### Finding the pressure that sets the minimum direct gap of GeBi3SbTe7 (P3m1)

For GeBi3SbTe7 (P3m1), the pressure is changed until the minimum direct gap is 0.352 eV, within 0.008 eV. All runs are done with PBE in GPAW 26.7.0. The crystal structures were relaxed beforehand with another method, rev-vdW-DF2. Only the values 0, 1, 2 and 4 GPa can be sampled in the calculations.

The first run, at 1 GPa, gives 0.286 eV. The result is below the target. A single run cannot show the direction, so the next run is at 4 GPa. It gives 0.194 eV. From a straight line through the last two points, the target lies at about -1.2 GPa. The run at 0 GPa gives 0.348 eV. The result is within the tolerance, so the search stops. In total we made three runs.

All runs described above are listed below in the order they were made.

| pressure (GPa) | minimum direct gap (eV) |
|---|---|
| 1 | 0.286 |
| 4 | 0.194 |
| 0 | 0.348 |